Crystals that contain lithium: looking for a given effective electron mass

We are looking for a crystal among 9 crystals that contain lithium whose effective electron mass is 1.47 mₑ, give or take 0.06 mₑ. Each candidate is calculated separately with RPBE in SIESTA 5.4.2. We did not relax the structures with the same method. They had already been relaxed with PBE. From earlier calculations we already know the band gap of every candidate. The values are collected here:

| candidate | structure | band gap (eV) |
|---|---|---|
| Li4SnS3O | Cmc2_1 | 1.796 |
| NaLiTaNbO6 | R3 | 3.164 |
| Li4ZrS3O | Cmc2_1 | 2.635 |
| Li4TiS3O | Cmc2_1 | 1.811 |
| NaLi2Ga3Se3S3 | P31m | 1.055 |
| LiTa2AgO6 | Cmmm | 1.665 |
| Li2ZrO3 | C2/c | 3.889 |
| Na3Li2Ag3Se4 | Cm | 0.540 |
| NaLiNb2O6 | R3 | 3.170 |

Within crystals that contain lithium, earlier results link the two properties. Crystals with a larger band gap mostly have a larger effective electron mass, and we pick the next candidate with this in mind.

We start with NaLiTaNbO6, which gives 1.36 mₑ.

We are below the target. The next crystal, NaLiNb2O6, has a larger band gap (3.170 eV) and gives 1.44 mₑ.

This crystal meets the target of 1.47 mₑ within the tolerance, so we stop after two runs.